Calculations with PBE+D3(BJ) in VASP 6.6.1 are used to find the biaxial strain in the (0001) plane at which NbW2MoSe8 (P-6m2) has a volume per atom of 18.731 Å³, to within 0.070 Å³. The choice is limited to -4.5, -3, -1.5 and 0 %, because runs were possible only at these settings.

Starting at −3 % gives a value of 19.178 Å³.

Up to this point the value was too high. It is known that stretching a crystal usually gives it more volume, so the search moved to −4.5 % and obtained 18.733 Å³. This meets the target within the tolerance, which ended the search.